Searching crystals of two elements for a wanted maximum zone-centre phonon frequency without LO shift

I am searching 9 crystals of two elements for a maximum zone-centre phonon frequency without LO shift of 143 cm⁻¹, within 10 cm⁻¹, calculating one candidate at a time with PET-OMat-S in UPET 0.3.1. From earlier calculations I already have the mean nearest-neighbour distance of each candidate:

```
candidate   structure  mean nearest-neighbour distance (Å)
YAu         CsCl type                               3.1208
Si3Ge            P3m1                               2.3848
In5Cu2         I4/mmm                               2.9426
NiMo          WC type                               2.6374
Fe3Pt      Cu3Au type                               2.6432
AlP          wurtzite                               2.3827
RuSb2            Pnnm                               2.6533
V3S2              R32                               2.3100
TiTa6             R-3                               2.8505
```

For crystals of two elements, earlier results suggest that when the mean nearest-neighbour distance is larger, the maximum zone-centre phonon frequency without LO shift is mostly lower. That guides my next pick.

Candidate 1 is RuSb2. Result: 235 cm⁻¹.

Too high. I moved to TiTa6, whose mean nearest-neighbour distance is larger (2.8505 Å), and got 167 cm⁻¹.

A straight line through the last two results puts the target at a mean nearest-neighbour distance of about 2.9201 Å. Among those left, In5Cu2 comes nearest (2.9426 Å), and it gives 137 cm⁻¹.

This is within tolerance, so the search ends here after three runs.